# Screening crystals that contain silicon for a target bulk modulus

The task is to pick out, among 14 crystals that contain silicon, one with a bulk modulus of 121 GPa, within 5 GPa. Each candidate is calculated in turn with PET-OMat-S in UPET.

What earlier calculations tell us about the volume per atom of the candidates is summarised in this table.

\begin{tabular}{lrr}
\hline
candidate & structure & volume per atom (Å³) \\
\hline
TiTaRu2Si4 & P2/m & 14.614 \\
HfTi7Si8 & Pm & 15.256 \\
Mg4SiGe3N8 & P1 & 11.764 \\
Pd2SiGe & Pmma & 15.270 \\
Ti2Ag2SiGe & Pmn2\_1 & 16.458 \\
Ti2V2Si3Sn & Pm & 15.493 \\
Pd8Si5Ge3 & Cm & 15.670 \\
HfNiSi2 & Pmn2\_1 & 14.212 \\
Ti4Ni4Si3Ge & Pm & 13.385 \\
Ta2SiN & P4/mmm & 14.046 \\
Sr4AlGa3Si4H4 & P3m1 & 18.976 \\
ZnSiSbP & Pmm2 & 23.538 \\
SiSn & wurtzite & 28.000 \\
Si5Ge2PbC4 & Pmm2 & 14.865 \\
\hline
\end{tabular}

Earlier results for crystals that contain silicon offer a useful guide: among them, a larger volume per atom mostly goes with a lower bulk modulus. That pattern shapes the choice of which candidate to try. For SiSn, the first crystal tried, the result is 53 GPa. The value lies below the target. A smaller volume per atom is needed, and ZnSiSbP, with 23.538 Å³, gives 62 GPa. That is too low, so the next candidate should have a smaller volume per atom: Ti2Ag2SiGe, with 16.458 Å³. It gives 119 GPa. This result is close enough to the target of 121 GPa, which makes this crystal the one sought.